The question is this. At what strain along [001] under uniaxial stress does the minimum optical phonon frequency of GeSnO4 (Cmmm) reach 111.5 cm⁻¹, within 0.9 cm⁻¹? We answer it with PBEsol calculations in VASP 6.6.1. Bear in mind that the runs are limited to -3, -1.5, 0, +1.5 and +3 %.

At 0 %, the starting point, the value is 116.3 cm⁻¹.

The result lies above the target, and one run gives no direction. So we also run at -1.5 %, which gives 111.8 cm⁻¹. That is close enough to 111.5 cm⁻¹. The search stops after two runs.